**Tuning the density of SiS2 (I-42d) by share of S replaced by Se**

The question is at which share of S replaced by Se the density of SiS2 (I-42d) reaches 2.471 g/cm³, to within 0.090 g/cm³. We answer it by calculation with PBE in VASP. We should keep in mind that runs can only be made at the following settings: 0, 25, 50, 75 and 100 %.

A first run at 0 % yields 2.209 g/cm³. The first run used a setting at one end of the available range, and its value came out too low. Only settings on one side remain, so the next run uses 50 %. It gives 3.045 g/cm³. The straight line through the two most recent results crosses the target close to 16 %. So we run at 25 %, the nearest setting, and get 2.642 g/cm³. No setting delivers a result within the tolerance. The target of 2.471 g/cm³ is bracketed by the adjacent settings 0 % and 25 %, but neither one is close enough. We therefore report 25 %, with 2.642 g/cm³, as the nearest, and note that a linear estimate puts the target at about 15 %.